### Tuning the band gap of TiSi2O6 (C222) by pressure

Objective: find the pressure at which the band gap of TiSi2O6 (C222) reaches 4.21 eV within 0.02 eV. Each run is a PBE calculation in CP2K. Runs are available only at the following settings: 0, 3, 6 and 12 GPa.

Run 1, at 0 GPa: 4.02 eV. The first run used a setting at one end of the available range and gave a value below the target. Only settings on one side remain. The next run uses 6 GPa and gives 4.27 eV. Bracket: 0 GPa to 6 GPa. Next setting: 3 GPa. Result: 4.17 eV. The search ends without a setting that satisfies the tolerance. Adjacent settings 3 GPa and 6 GPa bracket the target of 4.21 eV, but both miss it by more than the tolerance. 3 GPa comes closest, with 4.17 eV. By linear interpolation, the target would be reached at about 4.2 GPa.

The following table lists the runs above in the order in which they were made.

<table>
<tr><th>pressure (GPa)</th><th>band gap (eV)</th></tr>
<tr><td>0</td><td>4.02</td></tr>
<tr><td>6</td><td>4.27</td></tr>
<tr><td>3</td><td>4.17</td></tr>
</table>